For Hg2AsF (P-6m2), we look for the biaxial strain in the (0001) plane giving a density of 8.389 g/cm³, accepting results within 0.020 g/cm³. The calculations use PBE in SIESTA 5.4.2. No intermediate settings are available, as runs are limited to -1.5, -0.75, 0, +0.75 and +1.5 %.

We start at -1.5 %, which gives 8.685 g/cm³. At this point the result is too high. It is known that stretching a crystal usually lowers its density, so the search moves to 0 %, obtaining 8.483 g/cm³. A linear estimate from the last two results puts the target at roughly +0.70 %, so the next run is at +0.75 %. It gives 8.384 g/cm³. With this value inside the tolerance, the workflow finishes.

All runs from this workflow are summarised in the following table, in order of execution.

| strain (%) | density (g/cm³) |
|---|---|
| -1.5 | 8.685 |
| 0 | 8.483 |
| 0.75 | 8.384 |